The task is to find the pressure at which Co2Pt3Si10 (I4/mmm) has a change in volume per atom of −3.076 %, to within 0.100 %. Each run uses PBEsol in VASP 6.6.1. Runs can only be done at 1.5, 3, 4.5 and 6 GPa. Nothing in between is available.

A first run at 3 GPa gives a value of −1.639 %. Too high so far, and one run alone gives no direction. At 1.5 GPa, the second run yields −0.835 %. Joining the last two results by a straight line gives about 5.7 GPa for the target. At 6 GPa, the nearest setting, the result is −3.141 %. This meets the tolerance, which ends the search after three runs.

The following table summarizes every run so far, in chronological order.

| pressure (GPa) | change in volume (%) |
|---|---|
| 3 | −1.639 |
| 1.5 | −0.835 |
| 6 | −3.141 |